The task is to find, among 10 crystals that contain indium, one with a density of states near the Fermi level of 0.233 states/eV per atom, give or take 0.020 states/eV per atom. Candidates are calculated one by one with PW91 in Quantum ESPRESSO. The structures used here come from an earlier relaxation with PBEsol, a different method from the one used for the values.

The candidates and their known values of mean atomic mass are these:

```
candidate   structure  mean atomic mass (u)
InAuP2            R3m                    93
AlInSbN          P3m1                    69
Y2In         P6_3/mmc                    98
InAuSb2          P3m1                   139
InBPN              Cm                    43
AlIn2AsN2        P3m1                    60
Ta2In3           P4/m                   141
InBi           P4/nmm                   162
InAu2Pd        P4/mmm                   154
Ga4InSb3P2        R3m                    82
```

For crystals that contain indium, past results indicate that the mean atomic mass and the density of states near the Fermi level tend to rise together. A higher mean atomic mass therefore points to a higher density of states near the Fermi level, which informs the next choice.

First up is Y2In: its density of states near the Fermi level comes out at 1.349 states/eV per atom. Too high, so we turn to a lower mean atomic mass, choosing InBPN (43 u), which gives 0.174 states/eV per atom. From the last two results, the linear estimate is a mean atomic mass of about 46 u. AlIn2AsN2 comes nearest among those not yet tried, with 60 u, and gives 0.251 states/eV per atom. With that result, the search has found its crystal, after three runs.